## Search over biaxial strain in the (0001) plane for a chosen density of HfS2 (CdI2 type)

The task is to find the biaxial strain in the (0001) plane at which the density of HfS2 (CdI2 type) reaches 6.077 g/cm³, within 0.010 g/cm³. Each run is a PBE+D3(BJ) calculation in GPAW. Only the settings 0, +0.8, +1.6 and +2.4 % are supported for runs.

At 0 %, the first run yields 6.229 g/cm³. +1.6 % is chosen next because the value is too high and stretching a crystal usually lowers its density. The calculation returns 6.075 g/cm³. The result matches the target 6.077 g/cm³ within the tolerance, so no further runs are needed. Interpolation between the runs places the exact value of 6.077 g/cm³ at about +1.579 %.